At what biaxial strain in the (001) plane does Nb2AsP (Imm2) have a volume per atom of 16.77 Å³, to within 0.02 Å³? I find out with calculations in UPET 0.3.1, using PET-OMat-S. Only the settings -2.25, -1.5, -0.75 and 0 % are open to calculation.

At -0.75 % the result is 16.88 Å³. So far the result is too high. It is known that stretching a crystal usually gives it more volume. This points me to -2.25 %, and that run gives 16.64 Å³.

A straight line through the last two runs reaches the target at about -1.44 %. The nearest setting available is -1.5 %, which gives 16.76 Å³. The result falls inside the tolerance, and I stop the search at this point.